Among crystals that contain titanium: a crystal with a specified density of states near the Fermi level

This brief searches 12 crystals that contain titanium for a density of states near the Fermi level of 1.42 states/eV per atom within 0.05 states/eV per atom. Candidates are calculated one by one with PBE in ABINIT. The geometries used were relaxed with PBEsol in advance.

The table gives the known mean atomic mass for every candidate.

```
candidate           mean atomic mass (u)
TiN (rock salt)                     30.9
HfTi (P4/mmm)                      113.2
HfTi3Si4 (Pmmm)                     54.3
TiNb (Pmm2)                         70.4
TiTaSi4 (F222)                      56.9
TiTa (WC type)                     114.4
TiTaSi2 (Pmmm)                      71.2
TiNbS4 (Cmmm)                       44.8
TiVB2 (P4/mmm)                      30.1
TiWB3 (Cmcm)                        52.8
TiGa3 (I4/mmm)                      64.3
Sr2TiTaO6 (P4/mmm)                  50.0
```

For crystals that contain titanium, earlier data link a higher mean atomic mass to a higher density of states near the Fermi level in most cases, and this steers the selection.

The first candidate is TiTaSi2, with a density of states near the Fermi level of 0.54 states/eV per atom. That is too low. The next candidate has a higher mean atomic mass: TiTa (114.4 u), which gives 1.44 states/eV per atom. This crystal is the one sought, and the search ends.